Which of 8 films with (110) faces that contain germanium has an ionisation energy of 4.622 eV, within 0.100 eV? To answer this, we run PBE calculations in CP2K, one candidate at a time. The crystal structures come from an earlier relaxation with PBEsol. Each candidate's band gap is known from earlier calculations. The values are as follows.

```
candidate     crystal structure              film  band gap (eV)
SiGeO4(110)              I4_1md             8.6 Å            3.0
TiPtGe(110)        half-Heusler            12.5 Å            0.2
Zn2GeO4(110)              I-42d            12.6 Å            2.1
SiGe(110)           zinc blende   7.9 Å, H-capped            1.4
GeSnO4(110)              I4_1md             9.2 Å            1.6
Ge(110)                    Ia-3   7.4 Å, H-capped            0.6
Si3Ge(110)               Pmn2_1  10.4 Å, H-capped            1.4
GeSe2(110)                I-42d            14.3 Å            1.3
```

Among films with (110) faces that contain germanium, a larger band gap mostly goes with a higher ionisation energy, according to earlier results. This guides which candidate I pick next.

The search opens with Ge(110), which gives 4.498 eV. Since the last value is too low, the next candidate is SiGe(110), with a larger band gap of 1.4 eV. We obtain 4.660 eV. That is close enough to 4.622 eV, and the search ends with this crystal.